Among 12 crystals that contain sulfur, one is sought whose elastic constant C13 lies within 1.00 GPa of 37.23 GPa. The elastic constant C13 is obtained candidate by candidate from PET-OMat-S calculations in UPET.

The mean nearest-neighbour distance of each candidate is known from earlier calculations and is listed below.

```
candidate,structure,mean nearest-neighbour distance (Å)
Zn2Hg6Te6SeS,R3m,2.65
Mg2ZnTe2S,P3m1,2.61
Zn2HgTe2S,P3m1,2.57
ZnPb3Se3S,R3m,2.60
Zn2Be2SeS3,P3m1,2.21
Hg4TeSe2S,P4/mmm,2.77
Cd3Hg2SeS4,R3m,2.59
MgCu4SeS4,R3m,2.28
GeSnTeS,P4/mmm,2.94
Ge3SeS2,P-3m1,2.74
Zn3Cd2SeS4,R3m,2.42
Ti2Ni3S2,R-3m,2.31
```

For crystals that contain sulfur, earlier calculations indicate that the elastic constant C13 is mostly lower where the mean nearest-neighbour distance is larger. The selection of candidates follows this trend.

The first calculation, for Zn2Hg6Te6SeS, yields 22.26 GPa.

The result falls short of the target. The next candidate is therefore Zn2HgTe2S, whose mean nearest-neighbour distance is smaller at 2.57 Å, and it yields 28.00 GPa.

Drawing a straight line through the two latest results gives a mean nearest-neighbour distance of roughly 2.44 Å. Zn3Cd2SeS4, with 2.42 Å, is nearest among those remaining and returns 37.65 GPa.

With the target of 37.23 GPa met within the tolerance, the search ends here, after three runs, with this crystal.